The band gap of 9 crystals that contain magnesium is calculated one by one with PBEsol in VASP until one comes within 0.100 eV of 2.755 eV. Values of the mean nearest-neighbour distance for all candidates come from earlier calculations and are shown here.

| candidate | structure | mean nearest-neighbour distance (Å) |
|---|---|---|
| MgPb2TeSe2 | P-3m1 | 2.960 |
| CaMgTi2O6 | Imm2 | 1.969 |
| Mg3Cd3Se2S4 | P3m1 | 2.503 |
| MgZn4O5 | R-3m | 2.126 |
| MgSe2 | R-3m | 2.498 |
| MgZnGa4O8 | F-43m | 1.979 |
| MgZn2CdO4 | P1 | 1.980 |
| Mg4Sb2O | I4/mmm | 2.384 |
| MgGe3O7 | C2 | 1.785 |

Since earlier results for crystals that contain magnesium show that those with a larger mean nearest-neighbour distance mostly have a smaller band gap, the mean nearest-neighbour distance of each candidate offered a guide to where its band gap would lie.

The first candidate is MgSe2, and its band gap comes out as 0.000 eV. The result is too low. Turning to a smaller mean nearest-neighbour distance, the next candidate is CaMgTi2O6 (1.969 Å), which gives 2.381 eV. With the value too low, a candidate with a smaller mean nearest-neighbour distance follows. MgGe3O7, whose mean nearest-neighbour distance is 1.785 Å, gives 2.797 eV. With this, the search has found the crystal it was looking for after three runs.